Finding the biaxial strain in the (10-10) plane that gives GaN (wurtzite) its desired band gap

At which biaxial strain in the (10-10) plane does the band gap of GaN (wurtzite) reach 1.996 eV, within 0.020 eV? Calculations with PBEsol in Quantum ESPRESSO are used to answer this question. Calculations are available only at the following settings: -2, -1, 0, +1 and +2 %.

An initial run is made at 0 %, and it gives 1.891 eV. The value falls short of the target. Since one point alone gives no direction, a further run follows at +1 %, yielding 1.723 eV. A linear estimate from the two most recent results points to roughly -0.6 %. The closest setting that can be used is -1 %, and it yields 1.956 eV. Direction correct, distance too short: the next run goes on to -2 % and gives 2.009 eV. That is close enough to the target of 1.996 eV, so the search stops after four runs.